The question is at which strain along [001] under uniaxial stress the uniaxial stress of AlCo (CsCl type) reaches -4.000 GPa, within 0.400 GPa. This can be answered with calculations using EAM in LAMMPS. Runs can be set up at -2, -1, +1 and +2 %, but not at any setting other than these.

The first run, at +2 %, gives 3.967 GPa. Here it helps to recall that more stretching needs more tensile stress. The value is currently too high, so the next run uses +1 % and gives 1.957 GPa. From a straight line through the two most recent results, the target should be at about -2.0 %. The run at -2 %, as close as possible to that, gives -4.080 GPa. That is within tolerance of the target, so the search stops here.